## Target in-plane stress for Rb2PtS2 (Immm): search over biaxial strain in the (001) plane

Using GPAW with PBE, we vary the biaxial strain in the (001) plane for Rb2PtS2 (Immm) until its in-plane stress comes to 2.4 GPa, within 0.3 GPa. Runs are possible only at -3, -1.5, +1.5 and +3 %, so the answer is limited to these settings.

The first run, at +1.5 %, gives 1.4 GPa. So far the result is too low. It is known that more stretching needs more tensile stress. This points to +3 % as the next setting, which yields 2.6 GPa. With this, the target is met and the search is complete. Between the calculated points, 2.4 GPa itself would fall at roughly +2.75 %.